We want the pressure at which NaBr (rock salt) has a volume per atom of 22.7 Å³. A deviation of up to 0.3 Å³ is acceptable. The calculations use PBEsol in GPAW 26.7.0. The allowed settings are 0, 1.5, 3 and 6 GPa, and no others.

Step 1: run at 0 GPa. The value is 26.0 Å³. The value so far is too high. We know that pressure lowers the volume per atom. This tells us which side to search. The next setting is 1.5 GPa, and it gives 24.5 Å³.

A straight line through the last two runs reaches the target at about 3.3 GPa. The nearest available setting is 3 GPa. It gives 23.4 Å³. That step was in the right direction, but too short. The next run is at 6 GPa. It yields 21.8 Å³. We cannot hit 22.7 Å³ with any available setting. The two neighbours 3 GPa and 6 GPa bracket it, but both fall outside the tolerance. The closer one is 3 GPa, which gives 23.4 Å³. By linear interpolation, the target corresponds to about 4.3 GPa.